The aim is a mean nearest-neighbour distance of 2.3952 Å, within 0.0300 Å, among 8 crystals of space group Pmm2. Each candidate gets its own SevenNet-0 calculation in SevenNet. Known mean atomic mass for all candidates:

| candidate | mean atomic mass (u) |
|---|---|
| HfVMo2N4 | 60 |
| PdPtTeS | 115 |
| ZrHf2TiO8 | 52 |
| Pb2SeS | 131 |
| AlGaIn2As4 | 78 |
| ScAlIn2N4 | 45 |
| ZrHf2NbO8 | 56 |
| TaPtIrW | 188 |

Guiding the choice: in earlier results for crystals of space group Pmm2, those with a higher mean atomic mass mostly had a larger mean nearest-neighbour distance.

ZrHf2NbO8 is calculated first and gives 2.0646 Å. Too low. Next is PdPtTeS, which has a higher mean atomic mass (115 u), giving 2.4148 Å. Found it. This crystal meets the tolerance after two runs.